At which strain along [111] under uniaxial stress does the band gap of ZnGa2O4 (spinel) reach 2.423 eV, within 0.010 eV? LDA calculations in CP2K answer this. Runs are possible at 0, +1.2, +2.4 and +3.6 %, and at no other setting.

At 0 %, the first calculation yields 2.589 eV. We start at the end of the available settings, and the value comes out too high. The remaining settings all lie on one side, so we take +1.2 % next and find 2.502 eV. The linear estimate from the last two runs points to about +2.3 %. We run at +2.4 %, the closest available setting, and obtain 2.424 eV. That is close enough to the target 2.423 eV, and the search ends. It takes three runs in total.